# Finding a target substitution energy among point defects in crystals that contain tin

This memo tracks a search through 15 point defects in crystals that contain tin for a substitution energy of 3.7 eV, within 0.1 eV. Each candidate is run separately with optB88-vdW in CP2K 2026.2. Here is the change in volume per atom of each candidate, taken from earlier calculations:

| candidate | crystal structure | defect | change in volume (%) |
|---|---|---|---|
| PtSnS4 | P-3m1 | Bi-doped, +2% biaxial strain in the (0001) plane, cell of 24 atoms | 0.11 |
| PtSnSe4 | P2/m | In-doped, cell of 24 atoms | -2.27 |
| HfTiSn2S8 | Cm | Bi-doped, cell of 24 atoms | 1.51 |
| Sn5C3 | P-43m | Ga-doped, cell of 32 atoms | -1.47 |
| GeSn | P3m1 | Si-doped, cell of 24 atoms | -0.79 |
| NbSnSe2S2 | P3m1 | Ta-doped, cell of 24 atoms | -0.01 |
| Sn | diamond | Si-doped, cell of 32 atoms | -1.74 |
| SnSe2 | CdI2 type | Ir-doped, cell of 27 atoms | -3.57 |
| PtSn2Se5S | P3m1 | I-doped, cell of 36 atoms | 2.27 |
| SnC | wurtzite | Sb-doped, cell of 36 atoms | 0.95 |
| BaAu2SnS4 | C222_1 | Bi-doped, cell of 32 atoms | 0.31 |
| SiGe2Sn | R3m | Ga-doped, cell of 28 atoms | 0.16 |
| K2SnAs2S6 | P-3 | Cd-doped, cell of 33 atoms | 0.27 |
| ReSnS4 | P-6m2 | Br-doped, cell of 24 atoms | 2.00 |
| Ga4SnO8 | C2/m | Pb-doped, cell of 26 atoms | 4.02 |

Among point defects in crystals that contain tin, those with a larger change in volume per atom mostly have a higher substitution energy as well, judging by earlier results. That shapes which candidate we try. We start with Br-doped ReSnS4. Its substitution energy is 1.1 eV. Below target, so on to Pb-doped Ga4SnO8, where the change in volume per atom is larger (4.02 %). It gives 3.8 eV. So this is the one, and the search ends here.